Calculations with SevenNet-l3i5, carried out in SevenNet for one candidate after another, are used to find which of 15 crystals that contain oxygen has a Debye temperature of 374.6 K within 20.0 K.

As a starting point, the volume per atom of each candidate is taken from earlier calculations and shown in the table.

```json
[
  {"candidate": "KLaZr2O6 (P4/mmm)", "volume per atom (Å³)": 14.6},
  {"candidate": "ScAl3O6 (Cm)", "volume per atom (Å³)": 10.6},
  {"candidate": "La3AlO6 (Amm2)", "volume per atom (Å³)": 14.9},
  {"candidate": "Mo3PbO8 (Immm)", "volume per atom (Å³)": 13.1},
  {"candidate": "La2FeSiO6 (P-1)", "volume per atom (Å³)": 11.6},
  {"candidate": "Mg2Si2GeO8 (C2/m)", "volume per atom (Å³)": 10.8},
  {"candidate": "Zn3CdO4 (Amm2)", "volume per atom (Å³)": 14.1},
  {"candidate": "LaScTiAlO6 (R3)", "volume per atom (Å³)": 11.7},
  {"candidate": "AlFeBi2O6 (R3)", "volume per atom (Å³)": 12.1},
  {"candidate": "La3Al2RuO9 (P4/mmm)", "volume per atom (Å³)": 11.7},
  {"candidate": "AlGa2InO6 (R3)", "volume per atom (Å³)": 10.4},
  {"candidate": "Mg2SiSnO6 (Cc)", "volume per atom (Å³)": 11.6},
  {"candidate": "MgZn4O5 (R-3m)", "volume per atom (Å³)": 10.1},
  {"candidate": "Ca2ZrTiO6 (C2/m)", "volume per atom (Å³)": 12.5},
  {"candidate": "NaLiAl2O4 (C2/m)", "volume per atom (Å³)": 9.1}
]
```

Earlier results for crystals that contain oxygen show that those with a larger volume per atom mostly have a lower Debye temperature. This trend guides the choice of candidates. A first calculation, for KLaZr2O6, yields a Debye temperature of 524.5 K. With the last value too high, La3AlO6 is taken next, as its volume per atom (14.9 Å³) is larger. The calculation yields 384.6 K. This crystal is the one sought, and the search ends after two runs.